### A screen of crystals that contain strontium by formation energy

Out of 14 crystals that contain strontium, which one has a formation energy of -1.64 eV/atom (within 0.10 eV/atom)? To find out, we calculated the formation energy for the candidates one after the other, using r2SCAN in VASP.

Earlier calculations give us the mean nearest-neighbour distance of each candidate, listed in the following table.

| candidate | structure | mean nearest-neighbour distance (Å) |
|---|---|---|
| SrAl2PbO6 | I-42m | 2.0014 |
| SrTiFe2O6 | P4/mmm | 2.0125 |
| SrNb2PbO6 | Fm-3m | 2.1919 |
| SrCd2Ge2 | I4/mmm | 2.8219 |
| Sr2PdSe3 | Immm | 2.6941 |
| Sr2ZrTiO6 | Pmm2 | 2.0951 |
| SrZrO3 | Pnma | 2.1867 |
| Sr3CaPb12 | Im-3m | 3.4936 |
| SrPdPt | Imma | 2.9222 |
| BaSrZr2O6 | I-42m | 2.2244 |
| Sr2MnWO6 | Fm-3m | 2.1245 |
| NaSrInHg | P4/mmm | 3.3317 |
| Sr2ZrSnO6 | P4/mbm | 2.1751 |
| SrCaTi2O6 | Fm-3m | 2.1043 |

Earlier results for crystals that contain strontium show that those with a larger mean nearest-neighbour distance mostly have a higher formation energy. We used this to guide which candidate to try.

We started with Sr2ZrTiO6, which gives -3.53 eV/atom. That falls short of the target. Moving to a larger mean nearest-neighbour distance, we tried SrCd2Ge2 at 2.8219 Å, which gives -0.36 eV/atom. A linear estimate based on the last two results gives a mean nearest-neighbour distance of about 2.5284 Å. Of the remaining crystals, Sr2PdSe3 is closest at 2.6941 Å, and its result is -1.58 eV/atom. The result for Sr2PdSe3, -1.58 eV/atom, is within the tolerance, so Sr2PdSe3 is our answer. The search took three runs.